Here is how I looked for the thickness of a film with (111) faces that brings the net spin moment per atom of Fe3Pt (Cu3Au type) to 2.20 μB, within 0.01 μB. All runs used PBE in CP2K. Relaxation of the structures was done earlier, with PBEsol. Only 4.2, 6.4, 8.5 and 10.6 Å are available as settings for these runs.

At 4.2 Å, the first result was 2.32 μB. After the first result came back too high at an end of the range, the search could only go one way. 6.4 Å was next in line and returned 2.26 μB.

Since the last step moved toward the target without reaching it, I continued to 8.5 Å and got 2.20 μB. With that, the target of 2.20 μB is met within the tolerance, and the search is done.